The question is at which strain along [1-100] under uniaxial stress the minimum direct gap of MoSeS (P-6m2) reaches 1.018 eV, within 0.006 eV. I answered it with LDA (VWN) calculations in FLEUR MaX-R8.1. The structures were relaxed beforehand with PBE+D3(BJ), not with the method used for these values. Keep in mind that I can only compute at -2.4, -1.6, -0.8 and 0 %.

My first run was at 0 %, which gives 0.892 eV. A run at one limit of the range gave a value that is too low. The search can only move inward from there. Next comes −0.8 %, with a result of 0.931 eV. A linear estimate from the last two runs gives roughly −2.58 %, so the next run was at −2.4 %, the closest I can do, with 1.015 eV. That is within the tolerance, so I stopped there.